Pressure as a control parameter for the mean nearest-neighbour distance of Au2P3 (C2/m)

The pressure at which the mean nearest-neighbour distance of Au2P3 (C2/m) reaches 2.272 Å, within 0.002 Å, was determined from PET-OMat-S calculations performed with UPET 0.3.1. The search is limited to the values 0, 1.5, 3, 4.5 and 6 GPa, at which calculations can be performed.

At 0 GPa, a value of 2.283 Å was obtained. The value obtained so far was too high. Since pressure usually brings the atoms closer together, the search moved to 1.5 GPa, which gave 2.272 Å. The target of 2.272 Å is thus met within the tolerance, and the search was concluded after two runs.